**Searching crystals of space group P-4m2 for a target density**

Which of 10 crystals of space group P-4m2 has a density of 7.61 g/cm³, within 0.20 g/cm³? We calculate the density one candidate at a time with PBE in VASP. Below is the mean atomic mass for all candidates, known before the search starts.

```
candidate  mean atomic mass (u)
Ga2P                       56.8
Si3Ge                      39.2
AlB3P4                     22.9
Be3Se4                     49.0
Zr2BeMo3                   79.9
Ga3AsP2                    57.7
Ga4AsP3                    55.8
La2NbO3                    69.8
In2BiP                    117.4
TlPO2                      66.8
```

For crystals of space group P-4m2, earlier calculations suggest that the mean atomic mass and the density tend to rise together: a higher mean atomic mass mostly means a higher density. That guides which candidate to try.

The search begins with Si3Ge. Its density is 3.08 g/cm³. Too low a value calls for a higher mean atomic mass. The candidate Zr2BeMo3, with 79.9 u, is calculated next and gives 7.58 g/cm³. This is the crystal we were looking for, so the search stops here.